Thickness of a hydrogen-capped film with (010) faces required for a target ionisation energy in SiGe (Ama2)

This record addresses the following question: at which thickness of a hydrogen-capped film with (010) faces does the ionisation energy of SiGe (Ama2) reach 5.26 eV, within 0.04 eV? The answer is determined by calculations with PBE0@PBE in GPAW. Prior to these calculations, all structures had been relaxed using PBEsol. Results exist for the settings 5.5, 11.1, 16.6 and 22.2 Å only. Intermediate settings were not computed.

The first run, at 11.1 Å, gives 5.46 eV. The result lies above the target. To establish the direction, a second calculation is performed at 16.6 Å, which yields 5.27 eV. The result is close enough to 5.26 eV, so no further runs are needed. The search took two runs.